The aim of this experiment is to find the biaxial strain in the (10-10) plane at which GaInO3 (R3c) has a band gap of 1.744 eV, with a tolerance of 0.010 eV. The runs use PBEsol in VASP. We can perform runs at -1, 0, +1 and +2 %, but at no other settings.

We begin at 0 %, which yields 1.672 eV. The value is too low so far. To learn how it responds, the next run is at −1 %, giving 1.741 eV. That is within the tolerance, and no further run is needed.